This search looks for the strain along the line at right angles to a shortest lattice vector under uniaxial stress that gives GaInSe2 (single layer) a minimum direct gap of 1.43 eV, within 0.01 eV. All runs use PBE in FLEUR. The choice is limited to -1.6, -0.8, 0, +0.8 and +1.6 %. Runs at other settings are not possible.

The first run is at 0 %. It gives 1.52 eV.

This is too high. One run does not show which way to go, so a second run is made at -0.8 %. It gives 1.57 eV.

By a straight line through the last two results, the target lies near +1.44 %. +1.6 % is the closest setting available. It yields 1.41 eV.

Bracketed by 0 % and +1.6 %. Next setting: +0.8 %, in between. Value: 1.47 eV.

The target 1.43 eV lies between the results for +0.8 % and +1.6 %. These two are neighbours among the available settings. Both results are outside the tolerance. The closest is +1.6 %, at 1.41 eV. Linear interpolation puts the target at about +1.33 %.